For Fe6Si (R-3m), we want the pressure that gives a lattice parameter a of 3.918 Å within 0.002 Å. Calculations with PBEsol in VASP 6.6.1 settle this. Runs are possible only at the following settings: 0, 2.5, 5 and 7.5 GPa.

The search begins with a run at 7.5 GPa, which gives 3.878 Å. So far the result is too low, and pressure usually shortens the lattice parameters. That points to 2.5 GPa as the next setting. It gives 3.904 Å. From the last two runs, a linear estimate places the target at about -0.2 GPa. At 0 GPa, the nearest available setting, we obtain 3.918 Å. This result is close enough to 3.918 Å, so we stop here.

The runs described above are listed here in the sequence in which they were done.

```
pressure (GPa)  a (Å)
7.5             3.878
2.5             3.904
0               3.918
```